Using PBE+D3 in CP2K, I calculate the effective electron mass of 13 crystals that contain gallium one by one until one comes to 0.29 mₑ, within 0.01 mₑ. The crystal structures come from an earlier relaxation with PBEsol. For each candidate, the minimum direct gap is known from earlier work, and I collect the values in the following table.

| candidate | minimum direct gap (eV) |
|---|---|
| Al5GaN6 (P31m) | 3.79 |
| AlGaIn2S6 (R3) | 1.09 |
| Al2GaInN4 (P4/mmm) | 2.32 |
| AlGaIn2O6 (P-6m2) | 2.17 |
| GaInO3 (R3c) | 1.81 |
| Ba2Ga2HgO6 (R-3m) | 0.72 |
| AlGaIn2S6 (P-6m2) | 0.41 |
| GaIn5As2P4 (P1) | 0.44 |
| Al3GaIn2N6 (Cm) | 1.72 |
| Al2Ga2B3As7 (I-4m2) | 0.68 |
| Al3GaIn3P7 (R3m) | 1.01 |
| Ga2O3 (R-3c) | 2.94 |
| AlGaB2N4 (Cm) | 3.98 |

To pick candidates, I rely on what earlier results show for crystals that contain gallium: those with a larger minimum direct gap mostly have a larger effective electron mass.

1. I begin the search with Al2GaInN4 and obtain 0.27 mₑ.
2. The result is below the target. I therefore choose Ga2O3, with a larger minimum direct gap of 2.94 eV, and get 0.23 mₑ.
3. The rule of thumb fails for Ga2O3, whose result moved away from the target. Clearly minimum direct gap does not decide everything. I continue. I need a higher value, so I go to a crystal with a larger minimum direct gap. For Al5GaN6, with 3.79 eV, I get 0.29 mₑ.

It matches the target of 0.29 mₑ within the tolerance, so this is the crystal I was looking for.